The aim was to find the biaxial strain in the (001) plane at which the strain normal to the plane of SiSe2 (Ibam) reached -0.039 %, within 0.008 %. Each run was an r2SCAN+rVV10 calculation in VASP. The settings open to the runs were limited to -1.5, -0.75, +0.75 and +1.5 %.

A first run was made at -0.75 %, giving 0.039 %. At this point the result was too high. It is known that a crystal that is stretched in a plane usually gets thinner across it, so the search moved to +1.5 %. This gave -0.070 %. From the last two runs, a linear estimate placed the target near +0.86 %. The closest setting that could be used was +0.75 %, where the value was -0.038 %. The result matched the target of -0.039 % within the tolerance, and no further runs were made.